I used LDA in GPAW 26.7.0 to find which of 11 crystals with the antifluorite structure reaches a minimum optical phonon frequency of 179 cm⁻¹. The tolerance was 8 cm⁻¹, and each run covered one candidate.

The mean nearest-neighbour distance of every candidate is already known from earlier calculations. I have listed them below.

```
candidate,mean nearest-neighbour distance (Å)
Co2P,2.1949
Al2Rh,2.5038
Li2S,2.4255
V2Co,2.3496
Mg2Ge,2.7234
Mg2Si,2.7106
Mg2Pb,2.9165
In2Au,2.7936
Na2S,2.7653
K2S,3.1056
Zn2Pb,2.7721
```

I went by a trend seen in earlier results for crystals with the antifluorite structure. Those with a larger mean nearest-neighbour distance mostly have a lower minimum optical phonon frequency. K2S came first. Its minimum optical phonon frequency is 135 cm⁻¹. This falls short. Mg2Pb has a smaller mean nearest-neighbour distance, 2.9165 Å, so I tried it next. It gives 179 cm⁻¹. So this is the crystal that meets 179 cm⁻¹.